# A target band gap among crystals of space group Pm

Which of 11 crystals of space group Pm has a band gap of 0.7 eV, within 0.1 eV? To find out, I calculated the band gap with PBEsol+D3(BJ) in GPAW 26.7.0 for one candidate after another. I took the crystal structures as relaxed with PBE and did not relax them again. Here are the candidates with their mean atomic mass, which I had before the search.

| candidate | mean atomic mass (u) |
|---|---|
| Ga4Sb2AsP | 78.5 |
| AlGa2BSb4 | 83.0 |
| MgZnCd2O4 | 47.3 |
| AlGa2BP4 | 37.6 |
| Al7InN8 | 26.0 |
| In4Sb2AsP | 101.1 |
| CaZnCd2O4 | 49.3 |
| Si4GeSnP8 | 39.4 |
| Mg3Zn5Se7S | 61.5 |
| GaIn3P4 | 67.3 |
| Hg4TeSe2S | 140.0 |

The choice of candidates follows earlier results for crystals of space group Pm: there, those whose mean atomic mass is higher mostly have a band gap that is smaller.

1. For the first candidate, Al7InN8, I obtained 2.5 eV.
2. The result was above the target, so the next run was In4Sb2AsP, with its higher mean atomic mass of 101.1 u. It gave 0.0 eV.
3. The last two results place the target at a mean atomic mass of about 80.1 u on a straight line. Nearest among the remaining crystals is Ga4Sb2AsP (78.5 u), which gave 0.0 eV.
4. Too low. I picked MgZnCd2O4 next, with a lower mean atomic mass of 47.3 u, and obtained 0.4 eV.
5. The value lies below the target, so I went on to AlGa2BP4, whose mean atomic mass is lower (37.6 u). It gave 0.7 eV.

This crystal is the one I was looking for, so the search ends here.